Which of 12 crystals of three elements has a formation energy of -2.79 eV/atom, within 0.10 eV/atom? The formation energy is calculated for one candidate at a time with PBE+U in VASP.

The mean atomic mass of each candidate is already known and listed below.

| candidate | mean atomic mass (u) |
|---|---|
| MnCr7O12 (R-3) | 30.5 |
| Rb3GdF6 (Fm-3m) | 52.8 |
| Eu2In8Co (P4/mmm) | 116.5 |
| Na3Fe2F7 (I4/mmm) | 26.1 |
| Zn2FeO3 (C2/c) | 39.1 |
| GdAl12Pb16 (I-43m) | 130.9 |
| Gd2Ru12As7 (P-3) | 97.7 |
| Cs2Ni2O3 (P2_1/c) | 61.6 |
| Na3CrF7 (Cm) | 23.1 |
| Mn2Tl2O5 (Cmc2_1) | 66.5 |
| Gd2Al9Rh3 (Cmcm) | 61.9 |
| MnHgF3 (Cmcm) | 62.5 |

Previous work on crystals of three elements shows that their mean atomic masses and formation energies mostly increase together, which guides the selection.

1. We begin with MnCr7O12. Its formation energy comes out as -2.11 eV/atom.
2. Too high. The next candidate should have a lower mean atomic mass, so we take Na3CrF7 (23.1 u). Its result is -2.86 eV/atom.

The search stops here, since this crystal meets the requirement. It took two runs.